### Selection of a crystal with a given ionisation energy from sheets that contain bismuth

Sought is a crystal among 8 sheets that contain bismuth whose ionisation energy is 5.253 eV (within 0.070 eV). Candidates are calculated one after the other with HSE06, using VASP 6.6.1. The calculations were done on structures that had previously been relaxed with PBE+D3(BJ).

The band gap of each candidate, known from earlier calculations, is listed in the table below.

```json
[
  {"candidate": "BiSbI6", "form": "2 layers", "band gap (eV)": 2.837},
  {"candidate": "Al2Cu2Bi2S3Cl8", "form": "2 layers", "band gap (eV)": 2.263},
  {"candidate": "Bi4Te3Se3", "form": "single layer", "band gap (eV)": 1.441},
  {"candidate": "Bi2Se2S", "form": "single layer", "band gap (eV)": 1.554},
  {"candidate": "BiSb3Te2Se4", "form": "single layer", "band gap (eV)": 1.316},
  {"candidate": "MnBi2Te4", "form": "2 layers", "band gap (eV)": 0.979},
  {"candidate": "Bi3SbTe6", "form": "2 layers", "band gap (eV)": 0.795},
  {"candidate": "BiI3", "form": "single layer", "band gap (eV)": 3.307}
]
```

Among sheets that contain bismuth, a larger band gap has mostly been found together with a higher ionisation energy in earlier results. The choice of the next candidate was guided by this. The first candidate is Bi4Te3Se3, for which 5.975 eV is obtained. The value lies above the target, and a candidate with a smaller band gap is taken: MnBi2Te4 (0.979 eV), which gives 4.808 eV. Fitting a straight line to the last two results gives a band gap of about 1.155 eV. So BiSb3Te2Se4 is next, at 1.316 eV. Its result is 5.850 eV. Search outcome: no match. According to the guiding rule and the values computed so far, the wanted crystal should have a band gap in the range 0.979 eV to 1.316 eV. No candidate left untested falls within this range. The closest value, 4.808 eV, was given by MnBi2Te4.